For NbBi2O6 (Pbca), the pressure was sought at which the lattice parameter a equals 5.38 Å, within 0.01 Å. The answer was obtained from PBEsol calculations in the unnamed code. Only 0, 5, 10 and 20 GPa are available as settings for these runs.

The first run, at 20 GPa, gave 5.27 Å.
The run so far gave a value that is too low, and pressure usually shortens the lattice parameters. This points towards 5 GPa, which was run next and gave 5.35 Å.
From a straight line through the last two runs, the target is expected at about -0.6 GPa. The closest available setting is 0 GPa, and it gave 5.38 Å.
The tolerance is met by this value, so the search was concluded.

Below, each of the runs is listed in the order in which it was done.

```
pressure (GPa)  a (Å)
20               5.27
5                5.35
0                5.38
```